For Sn4PbTe5 (I4/mmm), which strain along [100] under uniaxial stress gives a volume per atom of 33.244 Å³? A result within 0.030 Å³ counts. We find out with rSCAN in VASP. Keep the available settings in mind. They are 0, +1, +2 and +3 %, and nothing in between.

At 0 %, the first run gives 32.910 Å³. The last value was too low. Since stretching a crystal usually gives it more volume, the right move is toward +2 %. The result there is 33.189 Å³. Right direction, not far enough. We continue to +3 % and get 33.326 Å³. So no setting hits the target. The target, 33.244 Å³, falls between the results for +2 % and +3 %, two neighbouring settings, but both miss by more than the tolerance. The best we have is +2 %, which gives 33.189 Å³. A straight line between the two results would reach the target near +2.4 %.

Here are all the runs from above, in the order in which they were done.

| strain (%) | volume per atom (Å³) |
|---|---|
| 0 | 32.910 |
| 2 | 33.189 |
| 3 | 33.326 |